I looked for a crystal with a density of 20.9 g/cm³, within 0.3 g/cm³, among 13 crystals of space group P6_3/mmc, working through them one at a time with PBE in VASP.

The mean atomic mass, which did not need calculating, is given for each candidate in the table below.

```
candidate  mean atomic mass (u)
NaTaO                     73.31
CuF                       41.27
RbIr3                    165.53
Re                       186.21
Al3As                     38.97
YMo3                      94.19
Er3RuC                   122.97
HgMo3                    122.11
DyAgH2                    68.10
ZnC3                      25.35
Sn3Cl                     97.89
Hf2C                     123.00
TaSi2                     79.04
```

In earlier results for crystals of space group P6_3/mmc, the ones with a higher mean atomic mass mostly have a higher density too, so I picked candidates with that in mind.

The first candidate was Er3RuC, with a density of 10.1 g/cm³. The value fell short, so I went on to Re, whose mean atomic mass of 186.21 u is higher. It came out at 21.0 g/cm³. That makes this crystal the one being looked for, and the search stops here.